Question: which of 12 crystals that contain ruthenium has a density of states near the Fermi level of 0.397 states/eV per atom, within 0.030 states/eV per atom? The density of states near the Fermi level is calculated one candidate at a time with r2SCAN in VASP. The calculations used structures previously relaxed with PBEsol.

The table lists the mean atomic mass, known beforehand, for each candidate.

| candidate | structure | mean atomic mass (u) |
|---|---|---|
| Mn6PtRuN2 | P4/mmm | 65 |
| Ta4Co4NiRu | P4/mmm | 112 |
| PtRu3 | Cu3Au type | 125 |
| PtRu5 | P-3m1 | 117 |
| Al5Ru | Amm2 | 39 |
| SrRuO3 | cubic perovskite | 47 |
| Al6Cu2Ru | I4/mmm | 43 |
| CoRu | Cmmm | 80 |
| TaCoIrRu | Pmmm | 133 |
| RuWCN | P-6m2 | 78 |
| Ti2Ta2NiRu5 | P4mm | 102 |
| LiAl2Ru | Heusler | 40 |

In earlier results for crystals that contain ruthenium, mean atomic mass and density of states near the Fermi level mostly rise together: a higher mean atomic mass goes with a higher density of states near the Fermi level. The next candidate is chosen on that basis.

Starting with PtRu5: 0.984 states/eV per atom. Above target. Next is LiAl2Ru, with a lower mean atomic mass of 40 u: 0.364 states/eV per atom. A linear estimate puts the target at a mean atomic mass of about 44 u. Al6Cu2Ru comes nearest with 43 u and yields 0.378 states/eV per atom. This crystal matches the target within the tolerance, which ends the search after three runs.